Searching among gallium-doped crystals for a particular substitution energy

The task: find among 14 gallium-doped crystals one whose substitution energy is 0.269 eV, within 0.040 eV. I worked through the candidates one at a time with PBEsol in GPAW 26.7.0. Earlier calculations already give the change in volume per atom of each candidate, and I have collected them in the table below.

<table>
<tr><th>candidate</th><th>crystal structure</th><th>defect</th><th>change in volume (%)</th></tr>
<tr><td>SiGe2Sn</td><td>R3m</td><td>Ga-doped, cell of 28 atoms</td><td>-1.80</td></tr>
<tr><td>Ti10Si3Ge3</td><td>P-62m</td><td>Ga-doped, cell of 32 atoms</td><td>0.53</td></tr>
<tr><td>SiGe7</td><td>P3m1</td><td>Ga-doped, cell of 48 atoms</td><td>0.30</td></tr>
<tr><td>NbSi2</td><td>I4/mmm</td><td>Ga-doped, cell of 27 atoms</td><td>0.74</td></tr>
<tr><td>Si</td><td>R-3</td><td>Ga-doped, cell of 32 atoms</td><td>0.11</td></tr>
<tr><td>LiZnSb</td><td>P6_3mc</td><td>Ga-doped, cell of 24 atoms</td><td>1.40</td></tr>
<tr><td>Al7Co</td><td>P2/m</td><td>Ga-doped, cell of 32 atoms</td><td>0.11</td></tr>
<tr><td>Si5Ge2Sn</td><td>P3m1</td><td>Ga-doped, cell of 32 atoms</td><td>0.16</td></tr>
<tr><td>Ge</td><td>diamond</td><td>Ga-doped, cell of 32 atoms</td><td>-0.04</td></tr>
<tr><td>Co4Si3Ge</td><td>R3</td><td>Ga-doped, cell of 32 atoms</td><td>0.12</td></tr>
<tr><td>SrAl2Si2</td><td>P-3m1</td><td>Ga-doped, cell of 30 atoms</td><td>0.56</td></tr>
<tr><td>NaLi6Sc</td><td>R-3m</td><td>Ga-doped, cell of 32 atoms</td><td>-1.56</td></tr>
<tr><td>Si2Ge</td><td>Cm</td><td>Ga-doped, cell of 24 atoms</td><td>0.71</td></tr>
<tr><td>Si5Ge7</td><td>P3m1</td><td>Ga-doped, cell of 36 atoms</td><td>0.44</td></tr>
</table>

Earlier results for gallium-doped crystals show that those with a larger change in volume per atom mostly have a higher substitution energy, and I used this to guide my choice. I started with Ga-doped Si2Ge, which gives 0.549 eV. The result is above the target, so I picked Ga-doped SiGe7, whose change in volume per atom is smaller at 0.30 %. It gives 0.103 eV. The linear estimate from the last two results is a change in volume per atom of about 0.45 %. Ga-doped Si5Ge7, with 0.44 %, is nearest among those left and gives 0.269 eV. So this is the crystal the search was meant to find.